# Search over biaxial strain in the (111) plane for a set density of SiGe3C4 (P-43m)

The question is which biaxial strain in the (111) plane brings the density of SiGe3C4 (P-43m) to 4.930 g/cm³, within 0.020 g/cm³. Calculations with GFN1-xTB in tblite answer it. Runs are possible only at -3, -1.5, 0, +1.5 and +3 %.

First setting: 0 %. Result: 5.057 g/cm³. The value so far is too high. It is known that stretching a crystal usually lowers its density. This points to +1.5 %. The run there gave 4.938 g/cm³. The search is done. The setting +1.5 % gives 4.938 g/cm³, which meets the target.